Runs with PBE in the unnamed plane-wave code determine at which pressure the width of the top valence band of Na2S (antifluorite) equals 0.62 eV, within 0.01 eV. The search is limited to the settings -2, -1, 0, 0.3, 0.7, 1.5, 3, 5 and 10 GPa.

The search begins at 0 GPa, with a result of 0.57 eV.

The value lies below the target. A single run gives no direction, so we try −1 GPa next and obtain 0.55 eV.

The last two runs, joined by a straight line, point to roughly 2.50 GPa. At 3 GPa, the nearest available setting, the result is 0.62 eV.

That is within the tolerance, which ends the search after three runs.

The table below gives each run in turn, in the order in which it was made.

\begin{tabular}{lr}
\hline
pressure (GPa) & top valence band width (eV) \\
\hline
0 & 0.57 \\
-1 & 0.55 \\
3 & 0.62 \\
\hline
\end{tabular}